To identify the strain along [001] under uniaxial stress giving a density of 11.29 g/cm³ (tolerance 0.01 g/cm³) for TaP (I4_1md), we performed HSE06 calculations in the unnamed code at several settings. Runs are available at -2, -1, 0, +1 and +2 % and at no other settings.

At +1 %, the calculated value is 11.23 g/cm³. Because stretching a crystal usually lowers its density, a result that is too low points towards 0 %. The calculation at that setting gives 11.29 g/cm³. This meets the target within the tolerance, and the search is therefore complete.